For Co5Ni3SiGe3 (P3m1), we look for the pressure at which the lattice parameter a comes to 3.917 Å, within 0.003 Å. Each run is a calculation with PET-OMat-S in UPET. Calculations are available only at the following settings: 0, 4, 8 and 12 GPa.

Our starting point is 0 GPa, which gives 3.971 Å. The value so far is too high. Since pressure usually shortens the lattice parameters, the next setting should lie on the side this indicates, so we try 8 GPa. It gives 3.936 Å. If we draw a straight line through the last two results, it meets the target near 12.3 GPa. We run at 12 GPa, the closest setting available, and obtain 3.917 Å. The result lies within the tolerance, so no further runs are needed.